Calculations with rev-vdW-DF2, performed with CP2K, are used to establish at which biaxial strain in the (11-20) plane the volume per atom of VMoC (P3m1) comes to 11.844 Å³ within 0.020 Å³. The settings open to calculation are restricted to -1, -0.5, 0, +0.5 and +1 %.

The starting point is +0.5 %, for which 11.788 Å³ is found.

Because the current result is too low and stretching a crystal usually gives it more volume, the search proceeds to +1 %. The value found there is 11.875 Å³. No setting meets the tolerance. The settings +0.5 % and +1 % are neighbours, and their results enclose the target of 11.844 Å³ without either coming close enough. Of the two, +1 % comes closest, giving 11.875 Å³. Interpolating linearly between them, the target would be reached at about +0.82 %.